**Maximum zone-centre phonon frequency without LO shift of NaBr (rock salt) as a function of biaxial strain in the (001) plane**

For NaBr (rock salt), we look for the biaxial strain in the (001) plane that brings the maximum zone-centre phonon frequency without LO shift to 148.26 cm⁻¹, to within 1.00 cm⁻¹, using PET-OMat-S calculations in UPET 0.3.1. For this, the options are 0, +1.5, +3 and +4.5 %, with nothing outside that list.

We start at 0 %, which gives 121.74 cm⁻¹. Run one used an extreme setting, and its value was too low. That leaves settings on one side only, and +1.5 % comes next, giving 132.41 cm⁻¹. The last step went the right way but not far enough, so the next run goes further, to +3 %. It gives 140.62 cm⁻¹. Using a straight line through the two latest runs, the estimate is about +4.4 %. The nearest setting available is +4.5 %. Result: 148.30 cm⁻¹. This result is within tolerance, and the search is done.

Below is a summary of all runs, in the same order in which they were carried out.

```
strain (%),"max. phonon at Γ, no LO shift (cm⁻¹)"
0,121.74
1.5,132.41
3,140.62
4.5,148.30
```